### Finding the pressure that gives NaLaSn2O6 (Fm-3m) a chosen band gap

At which pressure does the band gap of NaLaSn2O6 (Fm-3m) come to 4.205 eV, within 0.040 eV? We answer this with HSE06@PBE calculations in GPAW 26.7.0. The crystal structures were relaxed beforehand with r2SCAN. We can run the calculation at 0, 2.5, 5 and 10 GPa, and at no other setting.

A run at 0 GPa comes first. It returns 3.471 eV.

An extreme setting was tried first. The value there is too low. Only one direction is left open. Setting 5 GPa is run next. It yields 3.858 eV.

Draw a straight line through the last two points. It meets the target near 9.5 GPa. At 10 GPa, the closest setting, we get 4.208 eV.

That lies within the tolerance. The search took three runs.